The task is to find a crystal with a band gap of 4.6 eV, within 0.1 eV. There are 9 crystals of space group R-3 to choose from. We calculate them one by one with r2SCAN in VASP. Before these calculations, all structures had been relaxed with PBEsol. The mean atomic mass is already known for every candidate. The table lists it.

| candidate | mean atomic mass (u) |
|---|---|
| Li16Ta2As8O | 40 |
| In6WO12 | 56 |
| Mo6SbS8 | 64 |
| Ba2SrWO6 | 64 |
| MgSnB2O6 | 26 |
| Mo6SbTe8 | 115 |
| Mo6SbSe8 | 89 |
| La2InFeO6 | 54 |
| Zr3CN | 60 |

Among crystals of space group R-3, a higher mean atomic mass mostly goes with a smaller band gap. Earlier results show this. It guides our choice. Our first choice is Zr3CN. The calculated band gap is 0.0 eV. This lies below the target. So we move to a lower mean atomic mass. MgSnB2O6 has 26 u and gives 4.6 eV. This crystal meets the target of 4.6 eV. The search ends after two runs.